To find out at which biaxial strain in the (001) plane the density of TaNbO5 (Pm) equals 6.012 g/cm³ to within 0.020 g/cm³, a series of PET-MAD-S 1.6 calculations was run in UPET. Only the settings -2, -1, 0, +1 and +2 % were available for the runs.

Starting at 0 %, the calculation returns 6.085 g/cm³. It is known that stretching a crystal usually lowers its density. As the current value was too high, this pointed towards +1 %, and that run returned 6.003 g/cm³. This meets the target of 6.012 g/cm³ within the tolerance, which brought the search to an end.